For Cd2TeSe (P-4m2), which strain along [100] under uniaxial stress gives a volume per atom of 32.071 Å³, within 0.010 Å³? I find out by running r2SCAN calculations in VASP. Runs are available at 0, +1, +2 and +3 % and at no other setting.

I start at 0 % and get 31.985 Å³. The value so far is too low. Since stretching a crystal usually gives it more volume, I know which side to search on, and I try +2 % next. It gives 32.160 Å³. A straight line through the last two runs reaches the target at about +1.0 %. The nearest setting available is +1 %, and it gives 32.074 Å³. That is within the tolerance, which ends the search.

I summarize the runs described so far in this table, keeping the order in which they were done.

```
strain (%)  volume per atom (Å³)
0                         31.985
2                         32.160
1                         32.074
```